At which biaxial strain in the (001) plane does Ti2Ag (I4/mmm) attain a density of states near the Fermi level of 0.636 states/eV per atom, within 0.009 states/eV per atom? r2SCAN calculations in VASP address this. Runs are available at -1, 0, +1 and +2 % and at no intermediate values.

At 0 %, the initial calculation yields 0.578 states/eV per atom. The value falls short of the target. Since a single run gives no direction, we try +1 % next, obtaining 0.518 states/eV per atom. Following a straight line through the latest pair of runs points to roughly -1.0 %. The calculation at -1 % returns 0.641 states/eV per atom. Since this matches the target of 0.636 states/eV per atom within the tolerance, no further runs are needed.